Search for a target maximum atomic spin moment among crystals of two elements

Calculations with WC in PySCF were used to find which of 12 crystals of two elements has a maximum atomic spin moment of 3.22 μB, within 0.30 μB. We calculated one candidate at a time. The crystal structures had been relaxed beforehand with a different method, PBEsol. The following table reports, for each candidate, the density of states near the Fermi level obtained in earlier calculations.

```
candidate    structure  DOS within 0.2 eV of the Fermi level (states/eV per atom)
NdB6             Pm-3m                                                        0.6
MoP        zinc blende                                                        1.1
Fe3Si            Fm-3m                                                        0.7
GdPt2      cubic Laves                                                        0.4
FeB               Pnma                                                        0.8
TiCu         CsCl type                                                        0.8
Ru3Si            Fm-3m                                                        1.3
GdP          rock salt                                                        0.1
CePt         CsCl type                                                        3.1
GdZn2      cubic Laves                                                        0.6
CoSi         CsCl type                                                        0.8
HfCu         CsCl type                                                        1.2
```

In earlier results for crystals of two elements, crystals whose density of states near the Fermi level is higher mostly have a smaller maximum atomic spin moment. We rely on this trend when selecting candidates.

For the first candidate, MoP, the maximum atomic spin moment came out as 0.84 μB. To raise the result, the next candidate needed a lower density of states near the Fermi level. GdPt2, with 0.4 states/eV per atom, gave 7.03 μB. Since the value was above the target, we chose a crystal with a higher density of states near the Fermi level. The choice was TiCu, at 0.8 states/eV per atom, which gave 1.07 μB. A linear estimate from the last two results places the target near a density of states near the Fermi level of 0.7 states/eV per atom. The closest remaining candidate is Fe3Si (0.7 states/eV per atom), which gave 2.60 μB. With the result below the target, we turned to NdB6, whose density of states near the Fermi level of 0.6 states/eV per atom is lower. It yielded 3.38 μB. It is therefore the crystal that was looked for. The search required five runs.